**Which of the crystals that contain silicon has the density we need**

To find a crystal with a density of 11.29 g/cm³ (within 0.30 g/cm³) among 10 crystals that contain silicon, I ran r2SCAN+rVV10 calculations in VASP, one candidate after another.

The table below lists each candidate together with its mean atomic mass, known beforehand.

```
candidate,structure,mean atomic mass (u)
Si3GeC2,P3m1,30.2
Ti2SiO2,I-4m2,31.2
SiSe2,Ibam,62.0
Si7Pb,I-42m,50.5
SiSnC2,Pmm2,42.7
TiPt3Si4,Pm,93.2
SiGe,zinc blende,50.4
SiP,R3m,29.5
HfPt3Si4,Pm,109.5
CoSiGe,half-Heusler,53.2
```

Past results for crystals that contain silicon show the mean atomic mass and density rising together for the most part, with a higher mean atomic mass generally meaning a higher density. That shaped the order of the search.

First up was TiPt3Si4, at 10.17 g/cm³. The value falls short, which calls for a higher mean atomic mass. HfPt3Si4, with 109.5 u, gave 11.41 g/cm³. This crystal fits the target, so no further candidates needed checking.